## Crystals that contain zinc screened for maximum zone-centre phonon frequency without LO shift

We look for a maximum zone-centre phonon frequency without LO shift of 655.96 cm⁻¹, within 20.00 cm⁻¹, among 10 crystals that contain zinc. Each candidate gets its own SevenNet-l3i5 calculation in SevenNet 0.13.0.

The table lists the volume per atom of each candidate from earlier calculations.

| candidate | structure | volume per atom (Å³) |
|---|---|---|
| Mg5Zn2S7 | Immm | 17.608 |
| Ca2ZnCdO4 | P4/mmm | 13.093 |
| ZnCu3 | Cu3Au type | 12.341 |
| CaZn3O4 | P-43m | 13.601 |
| Sc2ZnO4 | spinel | 12.193 |
| ZnSe | zinc blende | 23.640 |
| ZnSn2O3 | P-3m1 | 14.013 |
| HfZnIn2O6 | R-3 | 12.981 |
| LaMnZn2 | P4/mmm | 19.180 |
| MgZnGa4O8 | F-43m | 10.799 |

Earlier results for crystals that contain zinc show that a larger volume per atom mostly goes with a lower maximum zone-centre phonon frequency without LO shift. This guides the choice among these candidates.

1. LaMnZn2 is calculated first and gives 169.09 cm⁻¹.
2. Below target. We move to a smaller volume per atom and calculate MgZnGa4O8, at 10.799 Å³. This gives 643.72 cm⁻¹.

Its result meets the target of 655.96 cm⁻¹. This crystal is the answer.